Which of the crystals of space group Pmmn has the wanted mean nearest-neighbour distance

Which crystal, of 13 crystals of space group Pmmn, reaches a mean nearest-neighbour distance of 2.74 Å, within 0.04 Å? Candidates are calculated singly with PBE in VASP.

Each candidate's mean atomic mass, known beforehand, is given below.

| candidate | mean atomic mass (u) |
|---|---|
| ZrVN2 | 42.5 |
| SrCo2AsP | 62.3 |
| HfNiGe2 | 95.6 |
| RbNa2BO3 | 27.2 |
| Ni4SiGe | 55.9 |
| InBO3 | 34.7 |
| AlAg | 67.4 |
| V2S5 | 37.5 |
| TiSi2SnO8 | 29.2 |
| RuB2 | 40.9 |
| CaTi2O5 | 27.0 |
| AlSb | 74.4 |
| TiNbSiGe | 60.4 |

Among crystals of space group Pmmn, a higher mean atomic mass has mostly gone with a larger mean nearest-neighbour distance in earlier results. The choice follows this trend.

The first candidate is AlSb, with a mean nearest-neighbour distance of 2.87 Å. The last result is too high. A lower mean atomic mass points to AlAg (67.4 u), which gives 2.72 Å. This crystal meets the target of 2.74 Å, and the search ends after two runs.